## How the biaxial strain in the (10-10) plane changes the volume per atom of AlN (wurtzite)

The target is a volume per atom of 10.08 Å³ for AlN (wurtzite). A deviation of up to 0.02 Å³ is acceptable. We change the biaxial strain in the (10-10) plane and calculate with r2SCAN+D3(BJ) in the unnamed code. Keep in mind that only a few settings are available. They are -2.4, -1.6, -0.8 and 0 %.

We begin at 0 %. The first run gives 10.30 Å³. The current value is too high. Here the physics helps, since stretching a crystal usually gives it more volume. The next setting is therefore -1.6 %. It gives 10.08 Å³. This is within the tolerance. So the search stops here.